Which of 13 point defects in crystals that contain tellurium has a change in volume per atom of 2.522 %, within 0.200 %? We calculate the change in volume per atom for one candidate at a time with MACE-MPA-0 in MACE 0.3.16.

From earlier calculations, we have the following values of distance to the site's neighbours for the candidates.

```
candidate    crystal structure                                                                defect  mean distance to neighbours (Å)
Ga2TeS2                 I4_1md                                            Sb-doped, cell of 40 atoms                            2.694
Pb2TeS                    R-3m  Se-doped, −1.5% biaxial strain in the (0001) plane, cell of 28 atoms                            3.099
CdPbTeS                    R3m                                                              7.69% As                            2.955
HgZnTe2                   P3m1                                                              11.1% Bi                            3.050
Mg4Te2SeS                   Pm                                            Bi-doped, cell of 32 atoms                            2.817
Zn2TeS                     R3m                                            Sb-doped, cell of 28 atoms                            2.572
Zn4Cd2Te3S3                 Cm                                            Ga-doped, cell of 36 atoms                            2.513
K2Te              antifluorite                                            Sb-doped, cell of 24 atoms                            3.554
K2SiPbTe4                 C2/m                                                                25% Al                            2.872
SrZrAg2Te4                Cmm2                                            Ca-doped, cell of 32 atoms                            3.151
InTlTe2                 I4/mcm                                            Mg-doped, cell of 32 atoms                            3.604
MgZn6Te7                   R3m                                            Ga-doped, cell of 42 atoms                            2.722
Sn2TeS3                   Ima2                                             N-doped, cell of 24 atoms                            2.166
```

For point defects in crystals that contain tellurium, a larger distance to the site's neighbours has mostly gone along with a larger change in volume per atom in earlier results. That trend guides which candidate to try.

The search opens with Sb-doped Ga2TeS2, and its change in volume per atom is 0.076 %. That is too low, so we turn to a crystal with a larger distance to the site's neighbours: Ca-doped SrZrAg2Te4, whose distance to the site's neighbours is 3.151 Å. It gives −3.183 %. Contrary to expectation, Ca-doped SrZrAg2Te4 takes us further from the target. The distance to the site's neighbours is evidently not the whole story, and the search continues. With the result below the target, we try Mg-doped InTlTe2, whose distance to the site's neighbours of 3.604 Å is larger. Its result is 2.426 %. That settles it: this is the crystal the search set out to find.